Exercise: at which biaxial strain in the (0001) plane does the in-plane stress of Ga3InCu4O8 (P-3m1) reach -7.39 GPa, within 0.70 GPa? We answer this with PBE calculations in VASP 6.6.1. Consider only -3, -1.5, +1.5 and +3 %, since runs at any other setting are not possible here.

At +1.5 %, the calculation yields 3.16 GPa.
The value so far is too high. Since more stretching needs more tensile stress, the next setting is -3 %. It gives -7.66 GPa.
This meets the target: at -3 % the value is -7.66 GPa. The search took two runs.